Among 14 crystals that contain selenium, which one reaches a minimum direct gap of 0.6 eV, within 0.1 eV? Candidates are calculated one by one with GLLB-SC in GPAW 26.7.0. Structures came from an earlier relaxation with r2SCAN+D3(BJ).

For all candidates, the mean atomic mass is known beforehand:

\begin{tabular}{lr}
\hline
candidate & mean atomic mass (u) \\
\hline
SiSe2 (Ibam) & 62 \\
Al2Ga2Se3S (P3m1) & 58 \\
Se3Cl2 (P2\_1/c) & 62 \\
WTeSe (P6\_3mc) & 130 \\
Pt2SnSe3S3 (P3m1) & 94 \\
Al2Ga6Te3Se3S2 (Pm) & 72 \\
W2SeS3 (P2/m) & 90 \\
Sn3Se2S4 (C2/m) & 71 \\
Sn2Se3S (P-3m1) & 84 \\
GaInSe2 (P-6m2) & 86 \\
SnSeS (Cm) & 77 \\
Mo4Te2SeS5 (Cm) & 73 \\
WMoSe2S2 (P-6m2) & 84 \\
InSbTe2Se (R3m) & 114 \\
\hline
\end{tabular}

For crystals that contain selenium, earlier results suggest that a higher mean atomic mass usually comes with a smaller minimum direct gap, so the choice follows that trend.

First up is Mo4Te2SeS5, which gives 1.4 eV. To bring the value down, Pt2SnSe3S3 is next, as its mean atomic mass is higher (94 u). The result is 1.3 eV. That is too high, so a crystal with a higher mean atomic mass comes next: InSbTe2Se, whose mean atomic mass is 114 u. It gives 0.6 eV. It falls within the tolerance, so the crystal has been found.